This section searches 8 crystals of space group Pm that contain nitrogen for one with a minimum direct gap of 0.6 eV, within 0.1 eV, calculating one candidate at a time with AM05 in SIESTA.

Earlier calculations give the following values of volume per atom for the candidates.

| candidate | volume per atom (Å³) |
|---|---|
| SiGe2Sn3N8 | 14.206 |
| Zr3SiGe2N8 | 14.426 |
| Cs2PNO6 | 22.864 |
| Rb2PNO6 | 19.914 |
| AlGa3In4N8 | 13.476 |
| Hf3SiGe2N8 | 14.171 |
| Na2PNO6 | 14.312 |
| K2PNO6 | 17.715 |

In earlier results for crystals of space group Pm that contain nitrogen, those with a larger volume per atom were mostly the ones with a larger minimum direct gap. This is used to pick the next candidate.

Starting with Zr3SiGe2N8, the calculation gives 1.9 eV.

With the value above the target, Hf3SiGe2N8 is tried next for its smaller volume per atom of 14.171 Å³. The result is 2.0 eV.

Contrary to the rule of thumb, the result for Hf3SiGe2N8 is further from the target. The volume per atom alone does not settle the matter, and the search proceeds. The next candidate, AlGa3In4N8, has a smaller volume per atom (13.476 Å³), as the last result was too high. It gives 0.5 eV.

With this crystal found, the search is complete after three runs.